We sought the biaxial strain in the (001) plane at which the strain normal to the plane of MgSe (zinc blende) reaches 3.544 %, within 0.400 %. The strain normal to the plane was calculated with PET-OMat-S in UPET. Only -3, -1.5, +1.5 and +3 % are available as settings for the runs.

Starting at +3 %, we obtain −4.196 %. The current result is too low. Because a crystal that is stretched in a plane usually gets thinner across it, the search moved to −1.5 %, which gave 1.974 %.

From a straight line through the last two results, the target lies at about −2.6 %. At −3 %, the closest setting, the value is 3.795 %. The search stops here, since the result matches 3.544 % within the tolerance.